There are 12 crystals of space group Cm to choose from. We look for one with a band gap of 0.7 eV, within 0.1 eV. The band gap is calculated with HSE06 in VASP, one candidate at a time.

We start from known values. The table shows the volume per atom of each candidate, taken from earlier calculations.

```
candidate    volume per atom (Å³)
MgVSbO6                    11.700
BaSrBi2O6                  15.991
MgTaVO6                    11.710
Zr2Hf2SeS7                 23.664
Na2ZnSnSe3S                25.530
Mg5TeSe2S2                 20.337
Ge4Te3Se                   26.540
LaY2Sc3O9                  12.875
Cd4Te2SeS                  31.103
Ge2Bi2Te5                  32.987
Li2SnTe3                   32.367
Al4GaAsP4                  20.900
```

Among crystals of space group Cm, a larger volume per atom mostly goes with a smaller band gap. This is known from earlier results. It guides the choice of candidates. The first candidate is Cd4Te2SeS. Its band gap comes out as 1.3 eV. The result is above the target. The next candidate should have a larger volume per atom. We take Ge2Bi2Te5, whose volume per atom is 32.987 Å³. It gives 0.4 eV. The last two results give a linear estimate. The target should lie at a volume per atom of about 32.359 Å³. Among those left, Li2SnTe3 is closest at 32.367 Å³. It yields 0.7 eV. This is the crystal we were looking for. The search stops here.